The task is to find the biaxial strain in the (0001) plane for which the density of Ru (hcp) equals 11.93 g/cm³, allowing 0.03 g/cm³. Runs are done with GFN1-xTB in tblite. We are restricted to -1, 0, +1 and +2 %. Any other setting cannot be run.

First run at +1 %: 11.75 g/cm³. As the value is too low and stretching a crystal usually lowers its density, the search moves to −1 %. This gives 12.13 g/cm³. A straight line through the last two runs reaches the target at about +0.1 %. Nearest available setting is 0 %, which gives 11.94 g/cm³. This is close enough to 11.93 g/cm³, so the search ends here, after three runs.